Among 13 crystals of space group Amm2 that contain nickel, I looked for one with a net spin moment per atom of 2.18 μB, within 0.06 μB, calculating one at a time with PBE in VASP 6.6.1. I have listed the density of states near the Fermi level for every candidate below, as known from earlier calculations.

| candidate | DOS within 0.2 eV of the Fermi level (states/eV per atom) |
|---|---|
| Mn5NiGeSn | 0.85 |
| Fe4CoNi | 0.94 |
| Cd3NiS4 | 0.38 |
| Mn3Ni3Ge2 | 0.93 |
| La2Ga4FeNi | 0.73 |
| Al5CoNi3Ru | 0.47 |
| Fe3CoNiPt | 0.90 |
| FeNiB2 | 0.39 |
| CoNi3Pd2 | 1.39 |
| Fe3CoNiPd | 0.87 |
| Fe2CoNiPd2 | 0.80 |
| Zn2CdNiO4 | 0.27 |
| MnFeNi3Pd3 | 0.70 |

To choose, I relied on what earlier results show for crystals of space group Amm2 that contain nickel: where the density of states near the Fermi level is higher, the net spin moment per atom is mostly larger too. I started with FeNiB2, which gave 0.29 μB. That is too low, so the next candidate needed a higher density of states near the Fermi level: Fe4CoNi, with 0.94 states/eV per atom. It gave 2.17 μB. That puts it within the tolerance, so I stopped the search with this crystal.